For YAgSO (I-4m2) I look for the pressure at which the volume per atom comes to 17.497 Å³, within 0.060 Å³, using PBE calculations in the unnamed plane-wave code. I can only run the calculation at 0, 2, 4 and 6 GPa, so I will restrict the search to these settings.

I begin at 0 GPa, which gives 18.345 Å³. The value so far is too high. Since pressure lowers the volume per atom, I move to 2 GPa, which gives 17.892 Å³.

If the value changed linearly, the target would be reached at about 3.7 GPa. The closest available setting is 4 GPa. It gives 17.502 Å³. This is close enough to the target of 17.497 Å³, and the search ends after three runs.